Using VASP 6.6.1 with PBEsol, runs at several values of the biaxial strain in the (100) plane are made until the in-plane stress of Zn3Pt10Sn3 (Amm2) is within 0.50 GPa of -6.45 GPa. Runs are available only at the following settings: -2.4, -1.2, +1.2 and +2.4 %.

Starting at +2.4 %, the calculation gives 4.14 GPa. The value so far is too high. Since more stretching needs more tensile stress, the next setting to try is +1.2 %, and it gives 2.34 GPa. That moved in the right direction, though not far enough. The next run, at -1.2 %, gives -2.81 GPa. Drawing a straight line through the last two results puts the target near -2.9 %. The closest setting on offer is -2.4 %, and it gives -6.16 GPa. This result is close enough to the target of -6.45 GPa, and the search stops after four runs.

Each run described above appears in the table below, in the order in which it was carried out.

| strain (%) | in-plane stress (GPa) |
|---|---|
| 2.4 | 4.14 |
| 1.2 | 2.34 |
| -1.2 | -2.81 |
| -2.4 | -6.16 |